**Finding the biaxial strain in the (001) plane that gives WMoSi4 (P2) a chosen mean nearest-neighbour distance**

The question is which biaxial strain in the (001) plane brings the mean nearest-neighbour distance of WMoSi4 (P2) to 2.535 Å, within 0.003 Å. Calculations with PBEsol in GPAW answer it. The set of possible settings is limited to -1, 0, +1 and +2 %.

The search starts at 0 %. The result is 2.557 Å. The value so far is too high. It is known that stretching a crystal usually moves its atoms apart. This points to −1 %. The run there gave 2.537 Å. The value falls inside the tolerance. The search took two runs in all.